Wanted is the biaxial strain in the (0001) plane at which the volume per atom of Ca3VAs2C (P-6m2) comes to 22.368 Å³, give or take 0.040 Å³. The answer comes from calculations with PBEsol in VASP 6.6.1. Runs are possible only at 0, +1, +2 and +3 %.

The search begins at 0 %, which gives 21.538 Å³. So far the value is too low. It is known that stretching a crystal usually gives it more volume. This points to +2 % as the next setting. The result is 22.093 Å³. Joined by a straight line, the last two runs reach the target at about +3.0 %. So the next run is at +3 %, the nearest setting available. It gives 22.391 Å³. The result is close enough to the target. No further runs are needed.

The runs, in the order in which they were made, are as follows.

\begin{tabular}{lr}
\hline
strain (\%) & volume per atom (Å³) \\
\hline
0 & 21.538 \\
2 & 22.093 \\
3 & 22.391 \\
\hline
\end{tabular}